Sought: the biaxial strain in the (0001) plane that gives MoN (P6_3/mmc) a mean nearest-neighbour distance of 2.134 Å ± 0.001 Å. Method: PBEsol. Program: the unnamed code. Calculations are available only at -2.4, -1.6, -0.8 and 0 %.

The search begins at 0 % with a result of 2.146 Å.

It is known that stretching a crystal usually moves its atoms apart. As the value so far is too high, the search continued with −1.6 %. The result was 2.134 Å.

This is within the tolerance of the target, and the search ends.